A crystal with a chosen minimum direct gap from among crystals of three elements

Among 14 crystals of three elements, we look for a minimum direct gap of 4.9 eV, allowing 0.2 eV. Candidates are calculated one after another with GLLB-SC in GPAW 26.7.0. All structures had been relaxed with r2SCAN before these calculations. The mean atomic mass is already known for each candidate and is listed below.

```
candidate	mean atomic mass (u)
Mg2PCl (P-6m2)	29
ZrHfO4 (P4/nbm)	56
Al2InSb3 (I-4m2)	89
NaTaN2 (R-3m)	58
B2SbAs (R3m)	55
HgPbS2 (P3m1)	118
Zn4TeS3 (Cm)	61
Mg2TeSe (I-42d)	64
Na3InF6 (Fm-3m)	30
Hf3Si3N8 (R3)	52
AlBN2 (Cm)	16
SrCu2O2 (I4_1/amd)	49
Zn2SeS (Pmn2_1)	60
Al5GaSb6 (Cm)	78
```

Among crystals of three elements, a higher mean atomic mass has mostly gone with a smaller minimum direct gap in earlier results. We use this to pick candidates.

Our first calculation, for Mg2TeSe, yields 4.5 eV.

Since the value falls short, we try Zn2SeS, whose mean atomic mass is lower at 60 u. It gives 2.7 eV.

The result for Zn2SeS moved away from the target, against the rule of thumb, so the mean atomic mass is not all that counts. We continue the search. Since the value falls short, we try Na3InF6, whose mean atomic mass is lower at 30 u. It gives 9.8 eV.

The last two results point, on a straight line, to a mean atomic mass of about 51 u. The nearest remaining crystal is Hf3Si3N8, with 52 u, giving 4.9 eV.

The search ends here, since this crystal is the one that matches 4.9 eV.